Mg3Zn3SeS5 (P3m1): minimum direct gap as a function of strain along [11-20] under uniaxial stress

Which strain along [11-20] under uniaxial stress gives Mg3Zn3SeS5 (P3m1) a minimum direct gap of 2.78 eV? The tolerance is 0.01 eV. Runs with LAK in VASP settle this. Relaxation of the structures was done separately, with r2SCAN. Only the settings -2.25, -1.5, -0.75 and 0 % are available for runs.

The search starts at 0 %. The value there is 2.81 eV. The opening run used the extreme setting at one end. Its value lay above the target. The remaining candidates all lie on one side of it. Of these, -1.5 % comes next. It yields 2.75 eV.

A straight line through the two latest points reaches the target at roughly -0.75 %. The setting -0.75 % comes closest. The run there gives 2.78 eV. This is close enough to the target. No further runs are needed.